### Screening crystals that contain aluminium by band gap

We searched 11 crystals that contain aluminium for one with a band gap of 0.62 eV, within 0.04 eV, computing the band gap of each candidate in turn with LDA in CP2K. From earlier calculations, the candidates have the following values of mean nearest-neighbour distance.

| candidate | structure | mean nearest-neighbour distance (Å) |
|---|---|---|
| La3AlC | Pm-3m | 2.7734 |
| Al2Ga3InAs6 | P3m1 | 2.4446 |
| AlInAs2 | R3m | 2.4793 |
| AlIn2Sb2N | I-4m2 | 2.4316 |
| AlGa4N5 | I-4m2 | 1.9203 |
| Al2B4P3N3 | Amm2 | 1.6501 |
| AlInBi2 | R3m | 2.7547 |
| ScAlBi2O6 | P-6m2 | 2.0300 |
| AlIn3N4 | Cmmm | 2.1818 |
| Al2GaBiAs2 | P3m1 | 2.4805 |
| AlAgTe2 | Amm2 | 2.7494 |

Earlier results for crystals that contain aluminium show that those with a larger mean nearest-neighbour distance mostly have a smaller band gap, which guides the choice among these candidates.

The search began with Al2GaBiAs2, with a result of 0.00 eV.

The result is under the target, so the next choice was AlIn3N4, with its smaller mean nearest-neighbour distance of 2.1818 Å. It gives 0.50 eV.

Joining the last two results by a straight line suggests a mean nearest-neighbour distance of roughly 2.1101 Å. The closest remaining candidate is ScAlBi2O6, at 2.0300 Å, which yields 1.02 eV.

Taken together, the results so far and the rule guiding the search place the wanted crystal at a mean nearest-neighbour distance between 2.0300 Å and 2.1818 Å, but none of the remaining untried candidates falls in that range. The closest result was that of AlIn3N4, at 0.50 eV, so the search ends here after three runs without a match.